At which biaxial strain in the (100) plane does the volume per atom of TiSn3Se8 (P2/m) come to 25.739 Å³, within 0.020 Å³? I tried to answer this with r2SCAN+D3(BJ) calculations in VASP. I could only run the calculations at 0, +0.75, +1.5 and +2.25 %, so the answer has to come from those settings.

I began with 0 %, which gives 25.405 Å³.

So far the value was too low. It is well established that stretching a crystal usually gives it more volume, so the next setting to try was +1.5 %, and it gave 25.736 Å³.

This falls within the tolerance, and I stopped there.